**A search over crystals of three elements for a set mean nearest-neighbour distance**

Exercise: which of 15 crystals of three elements has a mean nearest-neighbour distance of 2.486 Å, within 0.020 Å? The mean nearest-neighbour distance is calculated with PBE+D3(BJ) in VASP, one candidate at a time. The mean atomic mass of each candidate is already known. It is listed below.

| candidate | structure | mean atomic mass (u) |
|---|---|---|
| GaSbSe3 | Pnma | 86 |
| MoSnSe4 | P-3m1 | 88 |
| VInTe4 | P2/m | 113 |
| NbMoS4 | Pmmn | 53 |
| NbVTe4 | P-6m2 | 109 |
| TaBiSe4 | P-6m2 | 118 |
| HgPSe3 | C2/m | 94 |
| Ta2ZnS4 | P-3m1 | 79 |
| HfSnS4 | P-3m1 | 71 |
| Pt4SnSe10 | C2/m | 113 |
| SnTeS | P-6m2 | 93 |
| TaVO5 | P2_1/m | 45 |
| CaCdI4 | P2/m | 110 |
| TaAlSe4 | P2/m | 87 |
| MoTeS | P-3m1 | 85 |

Earlier results for crystals of three elements show that those with a higher mean atomic mass mostly have a larger mean nearest-neighbour distance. We use this to choose the next candidate.

We start with MoTeS. The result is 2.515 Å.

This is too high. So we pick a crystal with a lower mean atomic mass: Ta2ZnS4, with 79 u. It gives 2.474 Å.

So this is the crystal we wanted. The search took two runs.